Tuning the volume per atom of AlGaIn2As4 (P3m1) by adjusting the pressure

At what pressure does the volume per atom of AlGaIn2As4 (P3m1) reach 24.8 Å³, to within 0.1 Å³? Calculations with PBEsol in GPAW answer the question. The choice is limited, as the calculations can be carried out only at 0, 1.5, 3 and 6 GPa.

Starting at 3 GPa, we obtain 24.4 Å³.

So far the value is too low. Since pressure lowers the volume per atom, the next setting to try is 1.5 GPa, which gives 24.9 Å³.

The run at 1.5 GPa, with 24.9 Å³, meets the target, so we can stop after two runs.